Locating the pressure at which CaZrAg2Pb2 (P-62m) reaches the wanted lattice parameter c

At which pressure does the lattice parameter c of CaZrAg2Pb2 (P-62m) come to 9.085 Å, within 0.010 Å? We answer this with PBE runs in the unnamed plane-wave code. The setup allows runs at 0, 2, 4 and 6 GPa and at no other settings.

Starting point 2 GPa. Result: 9.257 Å.
The current value is too high. Because pressure usually shortens the lattice parameters, the search continues with 6 GPa and gets 9.088 Å.
That is within the tolerance. The search takes two runs in total.